How to set the share of Ga replaced by Al so that GaSb (zinc blende) reaches a chosen Debye temperature

To find the share of Ga replaced by Al that brings the Debye temperature of GaSb (zinc blende) to 235.62 K (within 2.00 K), I ran a series of PET-OMAD-S calculations with UPET. The settings available are 0, 25, 50, 75 and 100 %. No other values can be run.

Starting at 100 %, the run gives 282.48 K. Too high on the first try, and that try was already at one end of the range. So the remaining candidates all lie on one side, and the next run uses 75 %, giving 269.18 K. The last step helped but fell short, so the next run goes further, to 25 %. The result is 245.65 K. Drawing a straight line through the last two points puts the target near 4 %. The closest setting I can use is 0 %, and it gives 234.37 K. That meets the target within the tolerance, and the search ends here.